## Finding a specified effective hole mass among crystals of space group I4mm

The question is which of 14 crystals of space group I4mm has an effective hole mass of 0.201 mₑ, within 0.050 mₑ. We calculate the effective hole mass for one candidate at a time, with PBEsol in VASP 6.6.1.

The table below lists the minimum direct gap of each candidate, known from earlier calculations.

```
candidate    minimum direct gap (eV)
Ca3HfGeO7                       3.34
ZrHfPb2O6                       2.57
LaScPbO4                        2.07
Ca3NbAlO7                       1.05
HfSnPb3O7                       2.05
Ca3HfTiO7                       2.00
Sr3HfSnO7                       3.41
SrLi2TaNbO7                     2.00
Pb5TeSe2S2                      0.34
Sr3NbGaO7                       1.03
LuScInN3                        0.36
Sr3ZrHfO7                       3.44
YScInN3                         0.57
SrYGaO4                         4.19
```

Previous results for crystals of space group I4mm suggest a rule we can use here: a larger minimum direct gap mostly comes with a larger effective hole mass. We pick candidates accordingly. The first candidate is Ca3HfGeO7. Its effective hole mass comes out as 1.285 mₑ. The value exceeds the target. A candidate with a smaller minimum direct gap is YScInN3 (0.57 eV), and its result is 0.375 mₑ. The result is above the target. We therefore choose a candidate with a smaller minimum direct gap, namely Pb5TeSe2S2 (0.34 eV), and obtain 0.201 mₑ. This crystal is therefore the one we were looking for, and the search ends after three runs.